Out of 9 crystals of space group I-4, the search looks for one with a minimum direct gap of 1.808 eV ± 0.100 eV. Each candidate is calculated in turn with WC in SIESTA.

The table below lists, for each candidate, the mean nearest-neighbour distance obtained in earlier calculations.

| candidate | mean nearest-neighbour distance (Å) |
|---|---|
| Zr2HfTiO8 | 1.9766 |
| Zr2SiGeO8 | 1.8013 |
| Zr2TiSiO8 | 1.8232 |
| BaLiAgGeSe4 | 2.5789 |
| ZnCu2SiS4 | 2.2128 |
| AlGaAg2S4 | 2.3355 |
| Zr2TiGeO8 | 1.8806 |
| MgCu2SnS4 | 2.3330 |
| Hf2SiGeO8 | 1.7980 |

In earlier results for crystals of space group I-4, the minimum direct gap was mostly smaller when the mean nearest-neighbour distance was larger. This tendency is used to select among the candidates.

The first calculation, for Zr2SiGeO8, yields 4.039 eV. To bring the result down, a crystal with a larger mean nearest-neighbour distance is chosen, namely ZnCu2SiS4 at 2.2128 Å, and it yields 1.799 eV. This crystal is the one that was sought, and the search ends here.